**Selecting among crystals that contain nitrogen by band gap**

Which of 15 crystals that contain nitrogen reaches a band gap of 5.8 eV, within 0.2 eV? Candidates are calculated one after another with HSE06@PBE in GPAW. Structural relaxation was done separately, with r2SCAN, before these runs.

The candidates, with their known mean atomic mass:

```
candidate,structure,mean atomic mass (u)
Cd2Ge2N3Cl3,R3,51.85
GeSn5N8,F-43m,55.59
BaSrH3Se6N,P-62c,59.65
MgGeN2,P3m1,31.24
Ba2SrSi6N2O12,P3,32.64
HfSiGe4N8,R3m,43.51
AlGa2N3,Immm,34.74
Hf3SiGe2N8,Pm,58.63
MgSiN2,R-3m,20.10
Al2GaIn3N6,P3m1,46.02
Si2Ge3SnN8,Pm,36.06
Ga5InN6,P3m1,45.62
Si3N4,P6_3/m,20.04
Ba2CdN2,I4/mmm,83.02
Ge3Sn3N8,P-6,49.01
```

The choice is guided by earlier results for crystals that contain nitrogen: where the mean atomic mass is higher, the band gap is mostly smaller. First run: MgGeN2, giving 1.5 eV. Si3N4 follows, chosen for its lower mean atomic mass of 20.04 u. Result: 5.8 eV. With this result inside the tolerance, this crystal is the answer. The search ends.